Which thickness of a film with (10-10) faces gives CdPbS2 (R-3m) an electron affinity of 3.753 eV, to within 0.030 eV? We find out by calculating with PBE+D3(BJ) in CP2K. We don't relax the structures in these runs. That step uses PBEsol, a different method, and happens first. We can only run calculations at 3.5, 4.6, 5.8 and 6.9 Å, so those are the settings we have to work with.

At 3.5 Å, our first calculation gives 3.659 eV.

Starting at an end of the range, we get a value that is too low. That leaves one direction to search in. 4.6 Å comes next and gives 3.747 eV. We now hit 3.753 eV within the tolerance, which finishes the search after two runs.